Sb (R-3m): determination of the biaxial strain in the (10-10) plane that yields a target mean nearest-neighbour distance

It is to be determined at which biaxial strain in the (10-10) plane the mean nearest-neighbour distance of Sb (R-3m) reaches 2.907 Å, within 0.001 Å. This is answered by calculations with PET-MAD-S 1.6 in UPET. Calculations can be performed only at -2.25, -1.5, -0.75 and 0 %.

A first calculation at 0 % yields 2.915 Å. Because stretching a crystal usually moves its atoms apart and the current value is too high, -1.5 % is chosen for the next run. It yields 2.900 Å. From a linear estimate based on the last two results, the target is expected near -0.80 %. The closest setting that can be used is -0.75 %, where 2.907 Å is obtained. This result is accepted as within the tolerance, and the search is concluded.